Using the unnamed code with r2SCAN, we search for the strain along [001] under uniaxial stress at which the c-axis phonon-limited resistivity at 300 K of WSi2 (I4/mmm) equals 10.41 μΩ cm to within 0.20 μΩ cm. Only the following settings can be computed: -1.5, 0, +1.5 and +3 %.

We begin at 0 %, which gives 8.06 μΩ cm. This is too low, and a single run does not tell us which way to go, so we make a second run at -1.5 %. It gives 7.32 μΩ cm. That took us further from the target, so we try +1.5 % instead, on the other side, and obtain 8.95 μΩ cm. If we draw a straight line through the last two results, it meets the target near +4.2 %. We therefore run at +3 %, the closest available setting, and obtain 10.32 μΩ cm. That lies close enough to the target of 10.41 μΩ cm, and the search is complete after four runs.